The target is a maximum zone-centre phonon frequency without LO shift of 478 cm⁻¹, with a tolerance of 20 cm⁻¹, among 11 crystals that contain fluorine. Each candidate is calculated in turn with PET-MAD-S 1.6 in UPET.

Each candidate's volume per atom comes from earlier calculations and is shown in the following table.

| candidate | volume per atom (Å³) |
|---|---|
| SrCa2F6 (I4/mmm) | 14.4 |
| Ag5Br4F (I4/mmm) | 23.8 |
| K2HgCl2F2 (I4/mmm) | 27.4 |
| LaScF6 (P2/m) | 14.8 |
| YSc2F9 (Cmmm) | 17.8 |
| BaAsF (Cmcm) | 23.9 |
| Li2AgHF2 (P-3m1) | 10.1 |
| Cs2Pb2I3F3 (Pmm2) | 40.3 |
| LuNbN2F2 (P-4m2) | 11.9 |
| BaIF (half-Heusler) | 36.4 |
| Cs3Br2F (P-6m2) | 40.3 |

Among crystals that contain fluorine, a larger volume per atom has mostly gone with a lower maximum zone-centre phonon frequency without LO shift in earlier results, and the search uses this as a guide.

The first candidate is SrCa2F6, and its maximum zone-centre phonon frequency without LO shift comes out as 405 cm⁻¹.

Since the value is below the target, a candidate with a smaller volume per atom is chosen: Li2AgHF2, at 10.1 Å³. Its result is 1010 cm⁻¹.

Too high. The search turns to LuNbN2F2, whose volume per atom of 11.9 Å³ is larger, and finds 597 cm⁻¹.

The search closes here with no crystal found, after three runs. Expected range for volume per atom, from the results and the search rule: 11.9 Å³ to 14.4 Å³. No candidate that is still untried lies within it. Closest result: 405 cm⁻¹, for SrCa2F6.